Calculations in VASP with PBE give the maximum zone-centre phonon frequency without LO shift of one candidate at a time. The search covers 13 crystals that contain lithium. The target is 346 cm⁻¹, within 20 cm⁻¹.

Earlier calculations give the volume per atom of each candidate. The table lists them.

```
candidate             volume per atom (Å³)
Li4PH (I4_1/a)                       14.20
BaLiAs (P-6m2)                       27.61
Li4AgCl5 (R-3m)                      18.11
LiNbWO6 (R3)                         12.15
SrLi4Te2Br2 (P4/mmm)                 30.09
LiZr2InNi (Cmmm)                     18.54
LiPtClO6 (P312)                      11.01
LiLuO2 (R-3m)                        11.86
LiCu2 (CdI2 type)                    12.45
Li5Br4Cl (I4/mmm)                    20.19
LiCuF2 (P4/mmm)                      11.11
Li2MgPbP2O8 (P-3)                    11.13
LiTaO3 (Amm2)                        12.58
```

We can use a trend here. Earlier results for crystals that contain lithium show that the maximum zone-centre phonon frequency without LO shift is mostly lower where the volume per atom is larger. This points to the next candidate. The first candidate is Li4AgCl5. Its maximum zone-centre phonon frequency without LO shift comes out at 377 cm⁻¹. The value is above the target. Next is LiZr2InNi, with a larger volume per atom of 18.54 Å³. It gives 475 cm⁻¹. The result for LiZr2InNi moved away from the target. The rule of thumb failed here. Volume per atom is not all that counts. The search goes on. With the result too high, Li5Br4Cl is calculated next, as its volume per atom of 20.19 Å³ is larger. The value obtained is 343 cm⁻¹. Close enough. This is the crystal with a result near 346 cm⁻¹, and no more candidates are needed.